Task: find which of 14 crystals with the cubic perovskite structure has a lattice parameter a of 3.78 Å within 0.02 Å, calculating the lattice parameter a with MACE-MPA-0 in MACE for one candidate at a time.

Already available for all candidates is the mean atomic mass:

```
candidate  mean atomic mass (u)
BaSiO3                     42.7
HfCdO3                     67.8
LuGaO3                     58.5
KTaO3                      53.6
BaZrO3                     55.3
BaGeO3                     51.6
SrNbO3                     45.7
BaSnO3                     60.8
CaGeO3                     32.1
BaTaO3                     73.3
ScAlO3                     24.0
ZrCdO3                     50.3
PbZrO3                     69.3
CsTlBr3                   115.4
```

The choice is guided by earlier results for crystals with the cubic perovskite structure: a higher mean atomic mass mostly means a larger lattice parameter a. PbZrO3 comes first and yields 4.21 Å. Above the target, so a lower mean atomic mass is needed: BaGeO3, at 51.6 u, gives 3.98 Å. A linear estimate places the target near a mean atomic mass of 36.2 u. Of the remaining candidates, CaGeO3 (32.1 u) is closest and yields 3.79 Å. This matches 3.78 Å within the tolerance, so this crystal is the one looked for.